## Which strain along [11-20] under uniaxial stress gives TaNb4CrN6 (P3m1) the wanted density

This search sought the strain along [11-20] under uniaxial stress giving TaNb4CrN6 (P3m1) a density of 9.261 g/cm³, within 0.006 g/cm³. All runs used PBEsol with VASP. Runs were possible only at -0.8, 0, +0.8 and +1.6 %.

The first run, at 0 %, gave 9.303 g/cm³. The last value came out too high. As stretching a crystal usually lowers its density, the appropriate side was clear, and +0.8 % produced 9.261 g/cm³. As this lay within the tolerance, the search stopped here, having used two runs.